We look for a crystal among 12 crystals that contain tin whose formation energy is 0.41 eV/atom, to within 0.09 eV/atom. Each candidate is calculated in turn, using PBEsol in VASP 6.6.1.

The volume per atom of each candidate is known from earlier calculations. The values are listed below.

| candidate | structure | volume per atom (Å³) |
|---|---|---|
| Ag2Au3Pd4Sn3 | P-3m1 | 17.1 |
| AuPdSn4Bi4 | P222_1 | 26.2 |
| SiSn | R-3m | 26.7 |
| NiAuSnBi | P3m1 | 20.6 |
| Si3Ge4Sn2C | Imm2 | 21.2 |
| Sn4Se3S5 | Cm | 24.4 |
| GeSn6C | Pm | 27.7 |
| SnF2 | P4_12_12 | 17.4 |
| SnSiO4 | Pmmm | 10.1 |
| SnSeS | Imma | 24.8 |
| Zn2CdSn | F-43m | 20.0 |
| ZnGa2SnO6 | P-6m2 | 11.5 |

Among crystals that contain tin, a larger volume per atom mostly goes with a higher formation energy. The search uses this rule to choose the next candidate.

1. The search begins with NiAuSnBi, which gives a formation energy of -0.15 eV/atom.
2. The value is below the target. The next candidate needs a larger volume per atom. Sn4Se3S5 has 24.4 Å³ and gives -0.39 eV/atom.
3. Sn4Se3S5 does not follow the rule of thumb. Its result lies further from the target, so other factors besides volume per atom matter. Since that is too low, we pick a crystal with a larger volume per atom, namely GeSn6C at 27.7 Å³. It gives 0.39 eV/atom.

This is the crystal that was looked for. No further candidates need to be checked.